# Search for the biaxial strain in the (100) plane that sets the volume per atom of YB3O6 (Ibam)

We determine, with PBEsol calculations in the unnamed code, the biaxial strain in the (100) plane that brings the volume per atom of YB3O6 (Ibam) to 9.43 Å³ within 0.03 Å³. Calculations are available only at -2.4, -1.2, 0, +1.2 and +2.4 %.

A first calculation at 0 % gives 9.72 Å³. It is known that stretching a crystal usually gives it more volume. With the value so far too high, the search moves to −2.4 %, which yields 9.42 Å³.

The target value 9.43 Å³ is reached within the tolerance, which ends the search. An exact value of 9.43 Å³ corresponds, by interpolation between the runs, to about −2.32 %.